# Finding the strain along [100] under uniaxial stress at which CsK3Hg4Sb4 (P2/m) attains a target density

Calculations with VASP 6.6.1 at the PBE level were used to find the strain along [100] under uniaxial stress for which the density of CsK3Hg4Sb4 (P2/m) lies within 0.01 g/cm³ of 5.54 g/cm³. I could run the calculations only at the following settings: 0, +1.5, +3 and +4.5 %.

The first run, at 0 %, gave 5.61 g/cm³.
It is known that stretching a crystal usually lowers its density. Because the current value was too high, this pointed to +3 % as the next setting, and the run there gave 5.54 g/cm³.
This falls within the tolerance, and the search was complete.